At what share of P replaced by As does the mean nearest-neighbour distance of MgP4 (P2_1/c) reach 2.406 Å, to within 0.010 Å? We answer this with calculations using r2SCAN in VASP. The settings at which a run can be made are 0, 12.5, 50, 75 and 100 %, and none besides.

A first calculation at 12.5 % yields 2.277 Å.

Since the result is too low and its trend is not yet known, a second calculation is carried out at 50 %, giving 2.359 Å.

A linear estimate from the last two runs puts the target at roughly 71 %. The nearest setting we can use is 75 %, and there the result is 2.401 Å.

We are within the tolerance, so the search is complete.